### Matching a set ionisation energy within films that contain arsenic

Target: an ionisation energy of 4.72 eV, give or take 0.02 eV. Candidates: 10 films that contain arsenic. Method: PBE in GPAW 26.7.0, one crystal per run.

Earlier calculations give the mean nearest-neighbour distance for each candidate, as follows.

```
candidate          crystal structure    film  mean nearest-neighbour distance (Å)
AlGa3SbAs3(11-20)               P3m1   8.3 Å                               2.4896
Cd2As2O7(110)                   C2/m  11.1 Å                               1.8183
GaInSbAs(100)                   Pmm2  10.9 Å                               2.6290
ZnSnAs2(11-20)                  P3m1   6.3 Å                               2.5183
Li3As(110)                     Fm-3m  15.2 Å                               2.5919
In3AsP2(100)                   I-4m2   6.4 Å                               2.5835
TlAs(110)                zinc blende  11.2 Å                               2.7283
AlIn2Sb2As(11-20)               P3m1   6.7 Å                               2.6797
CuAsS(010)                      Pnma   3.8 Å                               2.2355
InAs(110)                zinc blende  10.9 Å                               2.6587
```

For films that contain arsenic, earlier results point one way: a larger mean nearest-neighbour distance mostly comes with a lower ionisation energy. The choice of candidate follows this.

The first run, for In3AsP2(100), gives 5.07 eV. Above target. Next is AlIn2Sb2As(11-20), with a larger mean nearest-neighbour distance of 2.6797 Å. Result: 4.81 eV. The last two results, on a straight line, point to a mean nearest-neighbour distance of about 2.7130 Å. TlAs(110) is closest with 2.7283 Å and gives 4.62 eV. So this is where the search stops. Going by the results so far and the rule we used to pick candidates, the crystal we want should have a mean nearest-neighbour distance between 2.6797 Å and 2.7283 Å. None of the untried candidates falls in that range. The closest we got was AlIn2Sb2As(11-20)'s, at 4.81 eV.